**Selecting among crystals that contain yttrium by elastic constant C12**

Using SevenNet-l3i5 in SevenNet 0.13.0, the elastic constant C12 was computed candidate by candidate to find, among 16 crystals that contain yttrium, one at 181.6 GPa within 5.0 GPa.

Values of the volume per atom from earlier calculations were available for all candidates and are given below.

| candidate | structure | volume per atom (Å³) |
|---|---|---|
| LaLuYScO6 | R3 | 16.05 |
| YScAl2O6 | P-3m1 | 11.31 |
| LaYFe2O6 | P-3m1 | 13.78 |
| Y2ScAlO6 | P-6m2 | 13.00 |
| YScInN3 | I4mm | 13.24 |
| Y6O | P-31m | 26.92 |
| YScTi2O6 | P3m1 | 11.23 |
| YAlO3 | R3 | 12.42 |
| Y2ScAlO6 | R3 | 12.44 |
| Y2Hf2InN5 | R-3m | 14.28 |
| LaY2TiO6 | P3m1 | 13.51 |
| YSc2AlO6 | P-6m2 | 12.59 |
| Y2Sc2InN5 | R3m | 13.14 |
| YInN2 | I4_1/amd | 14.01 |
| Y2ZnPt | P4/mmm | 22.40 |
| Y3TiN4 | Pm-3m | 13.61 |

The selection relied on a trend observed earlier for crystals that contain yttrium: where the volume per atom was larger, the elastic constant C12 was mostly lower.

1. First, 79.0 GPa was obtained for YScInN3.
2. This result was too low, so a crystal with a smaller volume per atom was taken next: YScTi2O6, with 11.23 Å³, gave 184.9 GPa.

This crystal was accordingly the one sought, and no further candidates were examined after two runs.